# Selection by minimum direct gap within crystals that contain silicon

The aim of this search is to find which of 10 crystals that contain silicon has a minimum direct gap of 4.95 eV, within 0.20 eV. The minimum direct gap is calculated for one candidate at a time with HSE03 in VASP 6.6.1. All calculations start from structures that had previously been relaxed with PBEsol. The mean atomic mass of each candidate is already known and is listed in the following table.

```
candidate          mean atomic mass (u)
SiSe2 (I-42d)                        62
Si2Ge (I-4m2)                        43
Si2GeSnO8 (P-4m2)                    31
Ti3Si3N8 (P-6)                       24
Si3Ge2Sn (P3m1)                      58
ZnSiAs2 (I-42d)                      61
SiGe (Imm2)                          50
MgSiN2 (Pna2_1)                      20
SnSiO4 (Cmmm)                        35
SiGeO4 (P321)                        27
```

For crystals that contain silicon, a higher mean atomic mass has mostly been accompanied by a smaller minimum direct gap in earlier results. This relation is used to direct the search.

The first candidate is MgSiN2, whose minimum direct gap comes out as 5.71 eV.

Since the value exceeds the target, the next candidate was chosen with a higher mean atomic mass. This is SiGeO4, at 27 u, and the result was 5.30 eV.

The result lies above the target. Accordingly, Si2GeSnO8 was selected, whose mean atomic mass of 31 u is higher. Its calculation yielded 4.95 eV.

This crystal is therefore the one sought, and the search is concluded after three runs.